This entry records a search for the strain along [010] under uniaxial stress at which NbWMo2S8 (Cm) has a volume per atom of 17.59 Å³, to within 0.03 Å³. All runs use PBE+D3(BJ) in GPAW. Calculations could be carried out only at the following settings: -2.4, -1.2, 0, +1.2 and +2.4 %.

A first calculation was made at 0 %. It gave 17.35 Å³. Since the value so far is too low and stretching a crystal usually gives it more volume, the search continued with +2.4 %. This run gave 17.59 Å³. The result agrees with the target of 17.59 Å³ within the tolerance, so no further runs are needed. The search took two runs.